**Selecting among crystals of the CsCl type by linear thermal expansion coefficient at 300 K**

Which of 10 crystals of the CsCl type has a linear thermal expansion coefficient at 300 K of 12.09 ×10⁻⁶/K, within 0.60 ×10⁻⁶/K? The linear thermal expansion coefficient at 300 K is calculated for one candidate at a time with PBEsol in VASP 6.6.1.

Previous calculations supply the bulk modulus for all candidates. They are listed below.

```
candidate  bulk modulus (GPa)
TaW                    265.39
ZrRu                   199.49
SrMg                    21.13
LaIn                    54.45
TaNb                   195.63
CaCd                    36.31
ZrZn                   118.21
MnSi                   248.05
SrTl                    29.87
LuAu                   108.53
```

Among crystals of the CsCl type, a higher bulk modulus has in earlier results mostly gone together with a smaller linear thermal expansion coefficient at 300 K. The search draws on this tendency.

The first candidate is SrTl. Its linear thermal expansion coefficient at 300 K comes out as 20.93 ×10⁻⁶/K. This is too high, so a crystal with a higher bulk modulus comes next. It is TaNb, with a bulk modulus of 195.63 GPa, and it gives 6.98 ×10⁻⁶/K. By a linear estimate from the last two results, the target corresponds to a bulk modulus near 134.91 GPa. The closest remaining candidate is ZrZn (118.21 GPa), which yields 9.36 ×10⁻⁶/K. The last two results define a straight line. It reaches the target at a bulk modulus of roughly 29.40 GPa, so CaCd, at 36.31 GPa, is next. Its value is 20.43 ×10⁻⁶/K. A straight line through the last two results puts the target at a bulk modulus of about 98.01 GPa. Among the remaining candidates, LuAu comes nearest with 108.53 GPa, and it gives 12.52 ×10⁻⁶/K. This lies within the tolerance. This crystal is the one that was sought.